The question is which of 13 crystals that contain scandium reaches an effective electron mass of 1.130 mₑ within 0.020 mₑ. Calculations with PBE in the unnamed plane-wave code address one candidate at a time. For each candidate, the minimum direct gap is already available from earlier calculations. Values are listed below.

```
candidate          minimum direct gap (eV)
ScInCdO4 (R3m)                       1.255
YSc4InN6 (C2)                        1.471
Sc2AlN3 (R3)                         2.342
ScGaIn2O6 (P-6m2)                    1.847
YSc2GaN4 (R3m)                       1.504
Sc2O3 (Ia-3)                         3.871
ScPb2SbO6 (Fm-3m)                    2.680
YScGa2N4 (Cm)                        1.316
ScAlIn2O6 (R3)                       2.817
Sc3GaIn2N6 (C2/m)                    0.418
ScAl2In3N6 (P31m)                    1.252
YScAl2O6 (P2_1/c)                    3.329
ScGaAu2S4 (P-3m1)                    0.833
```

The choice relies on earlier results for crystals that contain scandium: where the minimum direct gap is larger, the effective electron mass is mostly larger.

First candidate: ScGaIn2O6. Its effective electron mass is 0.235 mₑ. The value is too low. YScAl2O6, with a larger minimum direct gap of 3.329 eV, comes next and gives 0.510 mₑ. Below target. Sc2O3, whose minimum direct gap is larger at 3.871 eV, gives 1.141 mₑ. Sc2O3 meets the target of 1.130 mₑ with 1.141 mₑ, after three runs.